Among 11 crystals of space group F-43m, one was sought whose density came to 6.294 g/cm³, to within 0.300 g/cm³. The candidates were calculated one by one with PBEsol, using VASP.

The values of the mean atomic mass, known in advance for each candidate, are collected below.

```
candidate,mean atomic mass (u)
TiAlCuIr,82.7
SrSeO4,38.4
BaSrFeH6,31.9
AlGaFe4O8,32.0
BaCaCoWO6,51.6
CsRbSCl6,51.5
Na2InPb,92.0
BaSrZrRuO6,51.3
HfCoNiRu,99.3
CdAu2Sn,156.3
InCu4Au,94.3
```

Previous results had indicated that, among crystals of space group F-43m, a higher mean atomic mass usually meant a higher density, and candidates were chosen with this in view.

Starting with AlGaFe4O8, the calculation gave 5.187 g/cm³.

Since the result was too low, the search moved to SrSeO4, a crystal with a higher mean atomic mass of 38.4 u. Its value was 3.680 g/cm³.

Against expectation, the result for SrSeO4 lay further from the target, showing that the mean atomic mass was not all that counted. Further candidates followed. Since the result was too low, the search moved to BaCaCoWO6, a crystal with a higher mean atomic mass of 51.6 u. Its value was 6.966 g/cm³.

A straight line through the two most recent results met the target at a mean atomic mass of about 48.9 u. Since BaSrZrRuO6 came nearest with 51.3 u, it was taken next and gave 6.424 g/cm³.

This crystal was therefore the one sought, and the search ended after four runs.